Adjusting the share of As replaced by Sb to set the lattice parameter c of In2AsP (P3m1)

We sought the share of As replaced by Sb at which the lattice parameter c of In2AsP (P3m1) reaches 7.123 Å, within 0.010 Å, using PBEsol calculations in VASP. Runs can be carried out only at 0, 33.3, 66.7 and 100 %, with no intermediate settings.

A first calculation at 0 % gives a value of 6.937 Å.
With the first run placed at one end of the range of settings and its result too low, all remaining candidates lie on a single side. Among them, 66.7 % comes next, and it gives 7.122 Å.
This value is within the tolerance, so the search ends after two runs.